We want the thickness of a film with (11-20) faces that brings the work function of WC (WC type) to 4.528 eV, give or take 0.007 eV. Calculations with PBE, run in GPAW, are used to find it. Runs can only be done at 4.4, 5.8, 7.3 and 8.8 Å. Nothing in between is available.

A first calculation at 5.8 Å comes out at 4.650 eV. Too high so far. A second run at 7.3 Å is needed to see which way to move. Result: 4.654 eV. The change was in the wrong direction, so 4.4 Å, on the opposite side, is tried next. It gives 4.533 eV. That is near enough to 4.528 eV. Search finished after three runs.